# Candidates for a target ionisation energy among films with (11-20) faces

Objective: identify which of 9 films with (11-20) faces has an ionisation energy of 4.991 eV, within 0.040 eV. The ionisation energy is calculated with HSE06 in VASP, one candidate at a time. The crystal structures were relaxed beforehand with a different method, PBEsol.

Band gap for each candidate, from earlier calculations:

```
candidate            crystal structure                    film  band gap (eV)
SrMg2Bi2(11-20)                  P-3m1                   9.6 Å          1.173
GaInAs2(11-20)                    P3m1                  10.3 Å          1.646
AgBiS2(11-20)                     R-3m                   6.2 Å          1.289
Gd2O3(11-20)                         –  7 Å, Gd at the surface          3.655
GeTe(11-20)                        R3m                   6.2 Å          0.776
Al2AsP(11-20)                      R3m                  17.8 Å          1.649
Zn7Al7P5S7N2(11-20)                  –  13 Å, N at the surface          2.762
GeSnTeSe(11-20)                    R3m                   8.3 Å          0.992
AlGaInP3(11-20)                   P3m1                   4.0 Å          2.707
```

Within films with (11-20) faces, earlier results link a larger band gap to a higher ionisation energy in most cases. The selection relies on this.

Starting with Al2AsP(11-20), the calculated ionisation energy is 5.929 eV. The result is above the target, so the next candidate has a smaller band gap: GeTe(11-20), at 0.776 eV. It gives 4.973 eV. This crystal is the one sought. The search is complete.